Biaxial strain in the (001) plane needed for a chosen mean nearest-neighbour distance in SiCN2 (Pmn2_1)

The aim here is to find the biaxial strain in the (001) plane at which SiCN2 (Pmn2_1) has a mean nearest-neighbour distance of 1.5442 Å, to within 0.0009 Å. The runs were done with PBEsol in VASP. Bear in mind that we can only look at 0, +1, +2 and +3 %, since those are the settings for which runs can be done here.

The first run, at 0 %, gives 1.5326 Å. The value so far is too low. Since stretching a crystal usually moves its atoms apart, the next setting to try is +1 %, which gives 1.5382 Å. From the last two runs, a linear estimate places the target at about +2.1 %. At +2 %, the closest available setting, the result is 1.5439 Å. This is within the tolerance of the target, so the search stops here after three runs.

For reference, here are the runs from this entry in the order in which they were done.

```
strain (%)  mean nearest-neighbour distance (Å)
0                                        1.5326
1                                        1.5382
2                                        1.5439
```